Which of 14 crystals of 5 elements has a band gap of 3.579 eV, within 0.200 eV? The band gap is calculated for one candidate at a time, with rSCAN in VASP. All structures come from an earlier relaxation with r2SCAN. Known beforehand is the mean atomic mass of each candidate:

```
candidate       structure  mean atomic mass (u)
Zr3VRuMoSi3            Pm                 67.32
Sc4HfSi2GeO14          Cm                 32.32
LaTaSiGeO8          I-4m2                 45.71
Al8In2Sb2As3P5         Cm                 53.43
Sr2Pd4SbAs2P         P4mm                 90.35
BaSrNbAlO6         I4/mmm                 44.08
Ta3Nb2VAs3P3           C2                 91.44
Ba3SrNb2Al2O12       I4mm                 46.57
ZrHfTi2Mo2N6           Pm                 53.45
ZrHfSiGeO8            I-4                 41.54
Al2GaIn5Sb2P6          Pm                 70.45
AlGa2InSbAs3           Cm                 78.47
ZrHfSiGeO8             P2                 41.54
ScGaSiGeO7             P1                 29.76
```

The choice is guided by earlier results. In crystals of 5 elements, a higher mean atomic mass mostly comes with a smaller band gap. For ZrHfSiGeO8 (P2), the first candidate, the calculation gives 4.731 eV. The value is above the target. Next is Al8In2Sb2As3P5, with a higher mean atomic mass of 53.43 u. It gives 0.720 eV. The linear estimate is a mean atomic mass of about 44.95 u. Nearest among the rest is LaTaSiGeO8, with 45.71 u. Its result is 3.587 eV. This is within the tolerance. It is the crystal we were looking for.